Among 11 crystals that contain mercury, the one with a bulk modulus of 45 GPa, within 1 GPa, is sought. Candidates are calculated one after another with PET-OMat-S, using UPET.

Earlier calculations give the following values of mean nearest-neighbour distance for the candidates.

| candidate | structure | mean nearest-neighbour distance (Å) |
|---|---|---|
| CdHg5S6 | Pm | 2.588 |
| Cd4Hg2Se5S | P3m1 | 2.663 |
| CdHgTeSe | P3m1 | 2.755 |
| Cd2Hg2TeSeS2 | Amm2 | 2.647 |
| Mg2ZnCd4HgTe8 | Imm2 | 2.794 |
| Ca2Hg2SbAs | P4mm | 2.854 |
| MgHgS2 | P6_3mc | 2.504 |
| RbNdMgHg | F-43m | 3.515 |
| Zn3Hg2S5 | R3m | 2.414 |
| GaIn3Hg2Se8 | C2 | 2.585 |
| Mg2BeCd2HgS6 | Pm | 2.373 |

Earlier results for crystals that contain mercury show that a larger mean nearest-neighbour distance mostly goes with a lower bulk modulus. This tendency guided the choice of candidates. The first calculation, for Mg2BeCd2HgS6, yields a bulk modulus of 57 GPa. The value exceeds the target. The next candidate therefore has a larger mean nearest-neighbour distance: Cd4Hg2Se5S, at 2.663 Å, which gives 45 GPa. As the result lies within the tolerance, the search ended with this crystal.